**Ge13Sn (Cm): reaching a target mean nearest-neighbour distance by varying the biaxial strain in the (010) plane**

For Ge13Sn (Cm), the biaxial strain in the (010) plane is changed until the mean nearest-neighbour distance comes to 2.464 Å, within 0.002 Å. Method: SevenNet-l3i5. Program: SevenNet. Runs are available only at -3, -2, -1 and 0 %.

The first run is at 0 %. It gives 2.503 Å.
So far the value is too high. The search moves to -1 % because stretching a crystal usually moves its atoms apart. Result: 2.489 Å.
The last two runs, joined by a straight line, point to about -2.8 %. The closest available setting is -3 %, which gives 2.464 Å.
This meets the target of 2.464 Å. No further runs.